We have 17 crystals of space group Cmmm. We want one whose volume per atom is 11.795 Å³, give or take 0.300 Å³. The volume per atom comes from r2SCAN calculations in VASP 6.6.1, one crystal after another.

Each candidate has a known mean atomic mass, as follows:

\begin{tabular}{lr}
\hline
candidate & mean atomic mass (u) \\
\hline
La2TaAlO7 & 54.3 \\
Zn2GeO4 & 38.2 \\
HfSnO4 & 60.2 \\
ZrHf2NbO8 & 55.8 \\
NbAl6Mo & 43.8 \\
Fe4Co3Ni & 57.4 \\
ScSbO4 & 38.5 \\
SrZr2PbO6 & 57.3 \\
NbReW & 154.3 \\
Fe2NiW2 & 107.6 \\
Ca3ZrSn2O9 & 39.5 \\
Mg3ZnTe2Se2 & 68.9 \\
Ga3Ag & 79.3 \\
TiTaO4 & 48.8 \\
CoNiRu2Si4 & 54.0 \\
Hf2SiGeO8 & 48.8 \\
Al6NiPt2Ru3 & 76.2 \\
\hline
\end{tabular}

In crystals of space group Cmmm, mean atomic mass and volume per atom mostly rise together: a higher mean atomic mass goes with a larger volume per atom. Earlier results show this, and we use it here.

1. The search begins with Ca3ZrSn2O9, which gives 13.361 Å³.
2. The result is above the target. Next: a crystal with a lower mean atomic mass, namely Zn2GeO4 (38.2 u). Result: 10.430 Å³.
3. Since the result is too low, we choose a crystal with a higher mean atomic mass. This is ScSbO4, at 38.5 u. Its result is 11.909 Å³.

The result is within the tolerance of the target. We have found the crystal.